Our question concerns BiTeCl (P6_3mc): what biaxial strain in the (0001) plane brings its minimum direct gap to 1.177 eV, give or take 0.020 eV? To find out, we run r2SCAN+D3(BJ) calculations in GPAW. Before these calculations, all structures were relaxed with a different method, PBE+D3(BJ). You are limited to the settings 0, +1.5, +3 and +4.5 %, and no runs can be made at values in between.

As a starting point we take 0 %, and the result is 1.478 eV. Since the first run already sat at an end of the range and came out too high, the search can only move the other way. +1.5 % gives 1.345 eV. A linear estimate from the last two runs puts the target at roughly +3.4 %. The nearest setting available is +3 %, which gives 1.233 eV. We are closer now, but not yet there, so we continue in the same direction to +4.5 % and obtain 1.172 eV. The result is within the accepted tolerance, so we can stop.